## Search over strain along [001] under uniaxial stress for a target transverse strain in La4NiO8 (Cmmm)

The task is to find the strain along [001] under uniaxial stress at which the transverse strain of La4NiO8 (Cmmm) reaches -0.18 %, within 0.03 %, using PBEsol calculations in Quantum ESPRESSO. Only the settings -1, -0.5, +0.5 and +1 % were available for the runs.

The search begins at -1 %, with a result of 0.31 %. The value so far is too high. Since a crystal that is stretched in one direction usually shrinks across it, the next setting is -0.5 %, which gives 0.14 %. From a linear estimate through the last two runs, the target lies near +0.44 %, so the next run is at +0.5 %, the closest setting available. It gives -0.18 %. With this value inside the tolerance, the search stops after three runs.